In this protocol the strain along [11-20] under uniaxial stress is varied until the uniaxial stress of SiGe2 (P3m1), calculated with Tersoff in LAMMPS, matches 1.263 GPa within 0.300 GPa. The setup permits computations at -2, -1, +1 and +2 %, and no further settings are included in the series.

Starting at -1 %, we obtain -1.436 GPa. As the current result is too low and more stretching needs more tensile stress, the search continues on the side this indicates, with +2 %. That run gives 2.859 GPa. From a straight line through the last two points, the target should lie at about +0.9 %. The closest setting that can be used is +1 %, which yields 1.435 GPa. The result therefore agrees with the target of 1.263 GPa within the tolerance, and no further runs are needed.